Films with (110) faces that contain calcium: picking a crystal with the desired density of states near the Fermi level

Among 9 films with (110) faces that contain calcium, I looked for one with a density of states near the Fermi level of 1.6 states/eV per atom to within 0.1 states/eV per atom, running PBEsol in VASP on one candidate after the other. The table lists the mean nearest-neighbour distance for each candidate, as obtained in earlier calculations.

| candidate | crystal structure | film | mean nearest-neighbour distance (Å) |
|---|---|---|---|
| CaMgTa2N4(110) | – | 9 Å, Ca at the surface | 2.12 |
| Sr3CaCd2P3Br3(110) | – | 9 Å, Cd at the surface | 2.93 |
| CaAlPd2(110) | – | 9 Å, Ca at the surface | 2.60 |
| Sr3CaZn2P3Br3(110) | – | 9 Å, Zn at the surface | 2.93 |
| Sr2Ca3(110) | – | 10 Å, Sr at the surface | 3.81 |
| CaLaCd2(110) | Heusler | 5.4 Å | 3.19 |
| CaHfZnIr(110) | F-43m | 9.4 Å | 2.70 |
| SrCaCd2(110) | – | 11 Å, Ca at the surface | 3.25 |
| Ca3La2(110) | – | 10 Å, La at the surface | 3.75 |

In earlier results for films with (110) faces that contain calcium, the mean nearest-neighbour distance and the density of states near the Fermi level mostly rise together. A larger mean nearest-neighbour distance therefore points to a higher density of states near the Fermi level, and that guides the choice.

The first candidate is Ca3La2(110), with a density of states near the Fermi level of 2.3 states/eV per atom. To bring the value down, the next candidate has a smaller mean nearest-neighbour distance: CaLaCd2(110) (3.19 Å). The result is 0.7 states/eV per atom. Too low. The next candidate is SrCaCd2(110), whose mean nearest-neighbour distance is larger at 3.25 Å, and it gives 0.8 states/eV per atom. The closest we got was 2.3 states/eV per atom for Ca3La2(110). Based on the computed values and the rule the search followed, the mean nearest-neighbour distance we are looking for should lie between 3.25 Å and 3.75 Å. There is no untried candidate in that range, so the search stops here.